The bulk modulus of crystals that contain boron: a search for a given value

This search aimed to find, among 11 crystals that contain boron, one whose bulk modulus came within 7.0 GPa of 167.4 GPa. Each candidate was calculated in turn with PBEsol using VASP. Earlier calculations had provided the formation energy for every candidate. These values are given in the following table.

| candidate | structure | formation energy (eV/atom) |
|---|---|---|
| GaB2N3 | Imm2 | −0.9231 |
| LiSiBS4 | I-4 | −0.7681 |
| In2BSb2P | I-4m2 | 0.2082 |
| MgTiB4 | Pmmm | −0.5658 |
| Al2GaBAs4 | Pmm2 | −0.1590 |
| B5SbAs2P2 | Imm2 | −0.0364 |
| Zr2AlB6 | R-3m | −0.6886 |
| YAg2B2C | I4/mmm | −0.1093 |
| LuZr2B6 | R-3m | −0.9782 |
| BP | zinc blende | −0.4365 |
| Sc2InBN4 | P2/m | −0.9168 |

Earlier results for crystals that contain boron showed that those with a higher formation energy mostly had a lower bulk modulus, and this guided the choice of candidates. The search began with LuZr2B6, which gave 229.8 GPa. The value exceeded the target, and Zr2AlB6, whose formation energy of −0.6886 eV/atom was higher, was calculated next. It gave 229.5 GPa. To bring the value down, the search moved to a higher formation energy: BP, with −0.4365 eV/atom, gave 169.2 GPa. This crystal therefore matched the target of 167.4 GPa, and the search was complete after three runs.